# The pressure at which GaSbTe2Se (R3m) reaches a desired density

To find where the density of GaSbTe2Se (R3m) comes to 6.386 g/cm³, within 0.030 g/cm³, we vary the pressure and calculate each setting with rev-vdW-DF2 in Quantum ESPRESSO. Only the settings 0, 1, 2 and 4 GPa are available for calculation.

A first calculation at 0 GPa yields 6.209 g/cm³. So far the result is too low, and physics points the way: pressure raises the density. The search therefore tries 2 GPa and obtains 6.541 g/cm³. Drawing a straight line through the two latest points puts the target near 1.1 GPa. At 1 GPa, the nearest setting we can use, the value is 6.392 g/cm³. This one is within the tolerance, and the search finishes.